### A chosen maximum zone-centre phonon frequency without LO shift sought among crystals that contain indium

Target: a maximum zone-centre phonon frequency without LO shift of 120.3 cm⁻¹ within 20.0 cm⁻¹, among 9 crystals that contain indium. Each candidate is calculated in turn with MACE-MPA-0 in MACE 0.3.16. Candidates and their known mean atomic mass:

```
candidate           mean atomic mass (u)
TiIn3O6 (R3)                        48.8
MgTiIn2O6 (P4/mmm)                  39.8
LiInTl2Cl6 (P-3m1)                  74.3
Y2ScInO6 (R3)                       43.4
In4Ag3 (I4/mmm)                    111.8
AlIn2Sb2N (I-4m2)                   85.7
TaInPb2O6 (P4/mmm)                  80.6
LaGaInPd (Cmmm)                    107.5
In3AgAu2Sn6 (Cm)                   129.9
```

In earlier results for crystals that contain indium, mean atomic masses and maximum zone-centre phonon frequencies without LO shift mostly move in opposite directions: a higher mean atomic mass usually means a lower maximum zone-centre phonon frequency without LO shift. This guides the choice.

Candidate 1 is TaInPb2O6, with a maximum zone-centre phonon frequency without LO shift of 738.4 cm⁻¹.

The value is above the target, so the next candidate has a higher mean atomic mass. This is In3AgAu2Sn6 (129.9 u), which gives 125.6 cm⁻¹.

Match found after two runs: this crystal meets 120.3 cm⁻¹ within tolerance.